**Tuning the density of BaSrTi2O6 (I4mm) by biaxial strain in the (100) plane**

Calculations with PET-OMat-S, carried out in UPET, are used to find the biaxial strain in the (100) plane that brings the density of BaSrTi2O6 (I4mm) to 5.36 g/cm³, within 0.02 g/cm³. Runs exist for -2, -1, 0, +1 and +2 % only.

The first run, at −2 %, gives 5.51 g/cm³.

The value so far is too high. Since stretching a crystal usually lowers its density, the next setting is 0 %, on the side this points to. It gives 5.35 g/cm³. With that, the result lies within the tolerance, and the search stops after two runs.